Adjustment of the mean nearest-neighbour distance of AlN (P6_3/mmc) by variation of the strain along [0001] under uniaxial stress

The question is at which strain along [0001] under uniaxial stress the mean nearest-neighbour distance of AlN (P6_3/mmc) reaches 1.9088 Å, within 0.0010 Å. It is answered by PBE calculations in Quantum ESPRESSO 7.5. Only the settings -2.4, -1.2, 0, +1.2 and +2.4 % can be used for the runs.

The first run is made at 0 %, and 1.9142 Å is obtained. This lies above the target. To see which way to go, a second run is made at -2.4 %, which gives 1.9265 Å.

The last two runs are joined by a straight line, which meets the target at about +1.1 %. The nearest setting, +1.2 %, gives 1.9087 Å. With this, the target of 1.9088 Å is met within the tolerance, and the search is ended.